### Which biaxial strain in the (100) plane gives HfTi3CN3 (Amm2) the right volume per atom

Here we're looking for the biaxial strain in the (100) plane that gives HfTi3CN3 (Amm2) a volume per atom of 10.688 Å³, within 0.020 Å³. The calculations are done with PET-OMat-S in UPET. We can only run it at 0, +0.75, +1.5 and +2.25 %, so those are the settings to pick from.

At 0 %, the result is 10.369 Å³. The value so far is too low, and we know that stretching a crystal usually gives it more volume. That points us to +1.5 %, which gives 10.582 Å³. If you draw a straight line through the last two points, it reaches the target near +2.25 %. So we go to +2.25 %, the closest available, and get 10.694 Å³. That lands inside the tolerance around the target of 10.688 Å³, so we stop.